Among 15 crystals of space group P2_1/m, we look for one with a band gap of 1.85 eV, to within 0.20 eV. Each candidate is calculated in turn with HSE06@PBE, using GPAW 26.7.0. The structures used here were not relaxed with the same method. They had been relaxed earlier with PBEsol. The mean atomic mass is already known for each candidate, as listed below.

```
candidate  mean atomic mass (u)
Rb2AgPO4                   46.7
CaPbF4                     53.9
RbY2AgF8                   43.6
GeSnO4                     42.6
Rb2AgSbO4                  58.1
Y2Si2O7                    31.5
InBiS3                     84.0
CsPH2O4                    28.7
Rb2AgAsO4                  52.2
Ba2BrClF2                  71.3
NaHO                       13.3
ZnSnO2                     54.0
RbGeCl3                    52.9
CsGeCl3                    62.4
In6S7                      70.3
```

In earlier results for crystals of space group P2_1/m, the mean atomic mass and the band gap mostly move in opposite directions: a higher mean atomic mass tends to come with a smaller band gap. This informs which candidate we take.

First we calculate Rb2AgPO4 and obtain 3.97 eV. Too high. The next candidate, CsGeCl3, has a higher mean atomic mass of 62.4 u and gives 4.68 eV. The result for CsGeCl3 went against the rule of thumb, away from the target. This shows the mean atomic mass is not the whole story, and the search continues. Since the value is too high, we pick a candidate with a higher mean atomic mass. That is InBiS3, at 84.0 u, which yields 1.90 eV. So this is the crystal in question, and no further candidates need to be checked.